**Minimum direct gap of In2AsP (P-4m2) as a function of pressure**

At which pressure does the minimum direct gap of In2AsP (P-4m2) come to 0.785 eV, within 0.009 eV? Calculations with G0W0@PBE, performed in VASP, are used to answer this. The crystal structures used here had previously been relaxed with PBEsol. Calculations are available only at the following settings: 0, 0.5, 1 and 2 GPa.

The search begins at 0.5 GPa, which gives 0.663 eV.

With the value too low and only one run available, the correct direction is unknown. A run at 0 GPa gives 0.616 eV.

Drawing a straight line through the two most recent results gives an estimate of about 1.80 GPa. At 2 GPa, the nearest setting available, the value is 0.791 eV.

The result agrees with the target of 0.785 eV within the tolerance, so no further runs are needed.